A series of r2SCAN calculations in GPAW was undertaken to establish the biaxial strain in the (110) plane at which the band gap of RbZnF3 (cubic perovskite) lies within 0.01 eV of 4.47 eV. All calculations start from structures that had previously been relaxed with PBEsol. Only the settings -1, 0, +1 and +2 % are open to calculation in the present work.

The initial run was made at -1 % and produced 4.61 eV. The first run used the setting at one end of the range, and its value came out too high. That leaves only the settings on one side, so 0 % is tried next. It gives 4.60 eV. As the last step did not go far enough, though in the right direction, the next setting was +1 %. It produced 4.53 eV. A straight line through the last two runs reaches the target at about +1.9 %. The nearest available setting is +2 %, which gave 4.47 eV. The search is therefore complete, having required four runs in total.